The target is a maximum zone-centre phonon frequency without LO shift of 312.57 cm⁻¹, within 10.00 cm⁻¹, and the candidates are 13 crystals that contain titanium. Calculations with PET-OMat-S in UPET are run for one of them at a time. Before choosing, we list the volume per atom of each candidate, which earlier calculations have already provided.

\begin{tabular}{lrr}
\hline
candidate & structure & volume per atom (Å³) \\
\hline
Hf2TiTaO8 & Pmmm & 12.07 \\
Hf3Ti3N4 & R32 & 12.66 \\
TiWGe2 & Pmm2 & 15.90 \\
Ti2SiGe & Pmmm & 15.46 \\
Ti5Al4Cu & P4/mmm & 15.84 \\
TiNbCr2N2 & P4mm & 10.94 \\
ZrTi2TaSi4 & Pm & 15.68 \\
TiCrRu2N2 & P4mm & 11.16 \\
TiCoRuW & P4mm & 14.02 \\
Ti2TaAl12Mo & P4/mmm & 15.65 \\
Ti2TaAl6 & C222 & 16.81 \\
Ti3Co4Rh & R-3m & 12.79 \\
HfTi4C2N3 & R3m & 10.33 \\
\hline
\end{tabular}

We are guided by earlier results for crystals that contain titanium, in which those with a larger volume per atom mostly show a lower maximum zone-centre phonon frequency without LO shift.

1. We start with TiNbCr2N2, which gives 584.04 cm⁻¹.
2. Too high. The next candidate, TiCoRuW, has a larger volume per atom of 14.02 Å³ and gives 269.92 cm⁻¹.
3. Since the value is too low, we pick a candidate with a smaller volume per atom. That is Ti3Co4Rh, at 12.79 Å³, which yields 313.22 cm⁻¹.

That matches the target of 312.57 cm⁻¹, so this crystal is the one sought.